For In2O3 (R-3c), the question is which biaxial strain in the (10-10) plane gives a minimum direct gap of 1.030 eV, to within 0.004 eV. It is answered with PBE calculations in VASP. Only the following settings can be calculated: -1, -0.5, 0, +0.5 and +1 %.

A first run at +1 % yields 0.925 eV.

Too low at the first, end-of-range setting. That leaves settings on one side only. The next, 0 %, gives 1.022 eV.

The last step went the right way but not far enough, so the next run is at -0.5 %. It gives 1.041 eV.

Between -0.5 % and 0 % the result crosses 1.030 eV, but no available setting gets close enough. The nearer of the two is 0 % (1.022 eV). A straight-line estimate places the target at about -0.21 %.